This search goes through 10 crystals of space group P4/mmm one at a time, calculating the minimum optical phonon frequency with r2SCAN in the unnamed plane-wave code, until one reaches 129 cm⁻¹ within 3 cm⁻¹. The table gives the bulk modulus of each candidate, taken from earlier calculations.

<table>
<tr><th>candidate</th><th>bulk modulus (GPa)</th></tr>
<tr><td>NbWSi4</td><td>205.7</td></tr>
<tr><td>Al5RhWMo</td><td>171.3</td></tr>
<tr><td>Ti2TaRu3</td><td>240.4</td></tr>
<tr><td>Gd4BiSbN4</td><td>44.1</td></tr>
<tr><td>TiTaRu2</td><td>250.2</td></tr>
<tr><td>TaCo2Rh</td><td>273.8</td></tr>
<tr><td>AlIr2W</td><td>299.8</td></tr>
<tr><td>ZrHfCN</td><td>257.1</td></tr>
<tr><td>Nb2RuMo</td><td>238.1</td></tr>
<tr><td>ZrHfN2</td><td>272.9</td></tr>
</table>

The choice is guided by earlier results for crystals of space group P4/mmm: in these, a higher bulk modulus usually comes with a higher minimum optical phonon frequency. The search starts with Nb2RuMo, giving 124 cm⁻¹. The value is too low, so the next candidate, TiTaRu2, has a higher bulk modulus (250.2 GPa). It yields 128 cm⁻¹. So this is the one, and the search is complete after two runs.